Which of the crystals that contain molybdenum has the wanted formation energy?

The task is to find which of 10 crystals that contain molybdenum has a formation energy of -0.23 eV/atom, within 0.05 eV/atom. The formation energy is calculated one candidate at a time with PBEsol in VASP. Before starting, we already had the mean atomic mass for all candidates, given in the following table.

```
candidate,mean atomic mass (u)
IrMoO5 (Amm2),52.60
Al2Mo4CN (P-3m1),57.97
WMoS4 (Cmmm),68.01
TiV2MoN4 (P3m1),37.72
TaMo (P4/nmm),138.45
Zr2MoN3 (P-3m1),53.40
MoSnPbC (Pmm2),108.47
TaWMoC3 (R3),82.80
MnMoP2 (P-3m1),53.21
Ta2Co7Mo4 (R3m),89.09
```

A helpful pattern from earlier work on crystals that contain molybdenum is that those with a higher mean atomic mass mostly have a higher formation energy. We can use that to decide which candidate to try.

The search begins with TaMo. Its formation energy is -0.13 eV/atom. This is more than the target, which points toward a lower mean atomic mass. MoSnPbC, with 108.47 u, gives 0.77 eV/atom. Against expectation, the result for MoSnPbC is further from the target. The mean atomic mass is evidently not the whole story, so the search continues. As the result exceeds the target, the next candidate should have a lower mean atomic mass. Al2Mo4CN, with 57.97 u, gives -0.25 eV/atom. That is close enough to -0.23 eV/atom, so the search stops with this crystal.